### Required pressure for a given band gap of AlIn2N3 (Cmc2_1)

For AlIn2N3 (Cmc2_1) I looked for the pressure that gives a band gap of 0.71 eV, accepting a deviation of up to 0.02 eV. The calculations were done with PBE in GPAW 26.7.0. Only the following settings can be run: 0, 5, 10 and 20 GPa.

At 0 GPa the result is 0.52 eV. I began at one end of the available settings. The value was too low, so the only settings left to try were on one side, and I continued with 10 GPa. It gave 0.72 eV. The result is within tolerance of the target, so no further runs are needed. Total: two runs. Exactly 0.71 eV would need about 9.50 GPa, interpolated between the runs.